Question: at which share of Si replaced by Ge does the density of W2MoSi6 (C222) reach 10.009 g/cm³, within 0.100 g/cm³? Calculations with PBEsol in GPAW answer it. Runs are available only at 0, 33.3, 50, 83.3 and 100 %.

Starting at 33.3 % gives 9.607 g/cm³.

Too low. A second run at 83.3 % shows which way to go. It gives 10.767 g/cm³.

A straight line through the last two runs reaches the target at about 51 %. The nearest setting available is 50 %. It gives 10.015 g/cm³.

This is within the tolerance. The search ends.